The goal is to find which of 10 crystals that contain tin has a formation energy of −2.658 eV/atom, within 0.100 eV/atom. The formation energy is calculated with PBEsol in VASP 6.6.1, one candidate at a time.

The mean atomic mass does not need to be calculated. The table lists it for every candidate.

| candidate | structure | mean atomic mass (u) |
|---|---|---|
| SnO2 | fluorite | 50 |
| K2SnF6 | Fm-3m | 35 |
| ZrSnO4 | I4_1/a | 46 |
| Si2SnPbO8 | Imm2 | 43 |
| GeSn2Pb | P-4m2 | 129 |
| SrCaNi8Sn4 | I422 | 77 |
| Ca2ZrSnO6 | I4/m | 39 |
| Ba2ZrSnO6 | P4/mmm | 58 |
| Ti2NiPtSn2 | R3m | 98 |
| Hf6SiSnB | P-6 | 137 |

We use a trend to guide the search. For crystals that contain tin, earlier results link a higher mean atomic mass to a higher formation energy in most cases. First, Si2SnPbO8 is calculated. The result is −1.914 eV/atom. This is too high. The next choice is K2SnF6, which has a lower mean atomic mass of 35 u. Its result is −2.715 eV/atom. With −2.715 eV/atom, K2SnF6 is a match. In total, two runs were made.